For C (diamond), the biaxial strain in the plane normal to [001] is changed until the minimum direct gap is 5.60 eV, within 0.04 eV. All runs are done with r2SCAN in the unnamed code. Only the values 0, +0.5, +1, +2, +2.5 and +3 % can be sampled in the calculations.

The search begins at 0 %, which gives 5.90 eV.
Run one used the outermost setting, and the value came out too high. The remaining settings are all on one side. The search moved to +1 %. This run gave 5.61 eV.
The value is within the tolerance. No further runs are needed. The search took two runs.